Calculations with PBEsol in VASP, done one candidate at a time, are used to find which of 14 crystals that contain calcium has a formation energy of -0.9260 eV/atom within 0.1000 eV/atom. Earlier calculations give the mean nearest-neighbour distance of each candidate, as listed below.

| candidate | structure | mean nearest-neighbour distance (Å) |
|---|---|---|
| Ca2MgSe3 | P-3m1 | 2.843 |
| SrCaZn4Bi4 | P2/m | 2.866 |
| CaLiAlAg | F-43m | 2.926 |
| SrCaTi2O6 | Fm-3m | 2.096 |
| CaGe2 | P6_3mc | 2.679 |
| Ba3CaRu2Se9 | P-3m1 | 2.662 |
| Ca2ScVO6 | P4/mmm | 2.042 |
| CaTi2SnO6 | P4/mmm | 2.087 |
| Ca2NF | P-3m1 | 2.428 |
| CaSO4 | F-43m | 1.595 |
| CaSnO2 | Pmma | 2.239 |
| Ca3HfTiO7 | I4mm | 2.062 |
| CaSi2 | R-3m | 2.624 |
| CaAl2 | I4/mmm | 2.914 |

Among crystals that contain calcium, a larger mean nearest-neighbour distance has mostly gone with a higher formation energy in earlier results, and the search uses this to choose. The search opens with CaLiAlAg, whose formation energy comes out as -0.1636 eV/atom. Too high a value calls for a smaller mean nearest-neighbour distance. The candidate Ba3CaRu2Se9, with 2.662 Å, is calculated next and gives -0.9387 eV/atom. The search ends here, since this crystal meets the target of -0.9260 eV/atom.